Using VASP with HSE06, the minimum direct gap is calculated for one candidate at a time, to find which of 14 crystals of space group P3m1 has a value of 1.690 eV, within 0.100 eV. The crystal structures used here had been relaxed beforehand with a different method, r2SCAN. Each candidate's mean atomic mass is known in advance and appears in the table below.

\begin{tabular}{lr}
\hline
candidate & mean atomic mass (u) \\
\hline
Al5In3N8 & 37.0 \\
ScGa5N6 & 39.8 \\
AlGaInSb3 & 96.1 \\
ZnCd2Hg3Te6 & 138.1 \\
Sc5In3N8 & 42.6 \\
Al5BP6 & 27.6 \\
AlGa5As6 & 68.8 \\
MgZn2Se2S & 57.5 \\
Ga2BAs3 & 62.5 \\
Zn2CdTeSe2 & 88.1 \\
Al5GaAs3P3 & 43.5 \\
AlGa5As2P4 & 54.1 \\
KYMgH6 & 17.6 \\
Al6As5P & 47.3 \\
\hline
\end{tabular}

Among crystals of space group P3m1, the minimum direct gap has mostly been found to decrease as the mean atomic mass becomes higher in earlier results, so this helped decide which candidate to try next.

For the first candidate, AlGaInSb3, the calculated minimum direct gap is 0.538 eV. Since the result is below the target, a crystal with a lower mean atomic mass is chosen next. This is MgZn2Se2S, whose mean atomic mass is 57.5 u, and it gives 1.506 eV. A straight line through the two latest results points to a mean atomic mass near 50.2 u. The remaining candidate closest to this is Al6As5P (47.3 u). The calculation yields 2.554 eV. A linear estimate points to a mean atomic mass of about 55.7 u. Among the remaining crystals, AlGa5As2P4 is closest (54.1 u). For it, 1.688 eV is found. This result is close enough to the target of 1.690 eV, so the search ends with this crystal after four runs.